Runs with PBEsol in VASP 6.6.1 are used to find the share of P replaced by As at which LaP (rock salt) reaches an entropy at 298 K of 38.91 J/(K·mol of atoms). A deviation of up to 0.30 J/(K·mol of atoms) is accepted. Calculations can be done for 0, 25, 50, 75 and 100 % and for no other setting.

First run: at 0 %, the value is 33.25 J/(K·mol of atoms). The first run at an extreme setting gave a value that was too low. This leaves settings on one side only. We therefore try 50 %. The result is 36.03 J/(K·mol of atoms). The last change was in the right direction. It was too small, so 75 % comes next. It yields 37.44 J/(K·mol of atoms). Not far enough yet. Continuing in the same direction to 100 % gives 38.81 J/(K·mol of atoms). This is close enough to the target of 38.91 J/(K·mol of atoms). The search is complete.